## Screening crystals of space group I-42m by effective electron mass

Among 12 crystals of space group I-42m, I looked for one with an effective electron mass of 0.27 mₑ, within 0.06 mₑ, calculating the effective electron mass with mBJ in VASP for one candidate at a time. All structures had first been relaxed with r2SCAN, and the calculations were made on those.

As a starting point, here are the band gaps of the candidates from earlier calculations.

| candidate | band gap (eV) |
|---|---|
| AlAgHg2Se4 | 0.9 |
| In4AsP3 | 1.3 |
| ScTi2AgO6 | 1.7 |
| NaLaPb2O6 | 0.7 |
| Al4AsP3 | 2.2 |
| LiLaTi2O6 | 3.0 |
| Na3TaO8 | 5.6 |
| ZrHf2SnS8 | 1.6 |
| ZrHf2SnSe8 | 0.9 |
| Mg2GaAgSe4 | 2.6 |
| CaHfAl2O6 | 4.7 |
| Zn2AlAuTe4 | 1.7 |

The search was guided by a trend seen in earlier results for crystals of space group I-42m, namely that a larger band gap mostly comes with a larger effective electron mass.

The search began with Na3TaO8, which gave 5.09 mₑ. As the value was too high, I moved to NaLaPb2O6, whose band gap of 0.7 eV is smaller. It gave 0.27 mₑ. That result identifies the crystal I was looking for, and no further candidates were examined.